This section determines the biaxial strain in the (0001) plane for which Al2GaP2N (P3m1) attains a volume per atom of 16.707 Å³, to within 0.030 Å³, using r2SCAN calculations in VASP. It should be kept in mind that the runs are restricted to the settings -2.25, -1.5, -0.75 and 0 %.

Starting at -1.5 %, the calculation returns 16.521 Å³.

Stretching a crystal usually gives it more volume, as is known from physics. With the current value too low, this fixes the side on which the next setting lies, and 0 % was therefore run. Its result was 16.911 Å³.

The last two runs define a straight line that crosses the target at about -0.78 %. Of the available settings, -0.75 % is closest, and it yields 16.716 Å³.

This is close enough to the target to end the search, which took three runs in total.